The band gap of crystals of space group Cm and a search for a target value

The question here is which of 9 crystals of space group Cm has a band gap of 2.741 eV, within 0.200 eV. The band gap is calculated one candidate at a time with HSE03 in VASP 6.6.1. Before these calculations, the crystal structures were relaxed with PBE, which is another method.

The mean atomic mass of each candidate is already known and is listed in the table below.

| candidate | mean atomic mass (u) |
|---|---|
| Al5In3N8 | 36.96 |
| Al2In3As4P | 72.91 |
| ZrSi2SnO8 | 32.84 |
| In4As3P | 89.38 |
| AlGa3Sb4 | 90.40 |
| Ga4As3P | 66.83 |
| Y2HfTiO7 | 46.92 |
| Cd5Pb3Te8 | 137.78 |
| Al4As3P | 45.46 |

Earlier results for crystals of space group Cm show that those with a higher mean atomic mass mostly have a lower value of the band gap. This was used to guide the choice of candidates.

Al4As3P is calculated first, with a result of 1.962 eV.

Since the result is below the target, a crystal with a lower mean atomic mass is chosen next. This is ZrSi2SnO8, whose mean atomic mass is 32.84 u, and it gives 4.937 eV.

The value is too high. The next choice is therefore Al5In3N8, which has a higher mean atomic mass of 36.96 u, and its result is 2.613 eV.

This matches the target of 2.741 eV within the tolerance, so the search among the crystals ends here.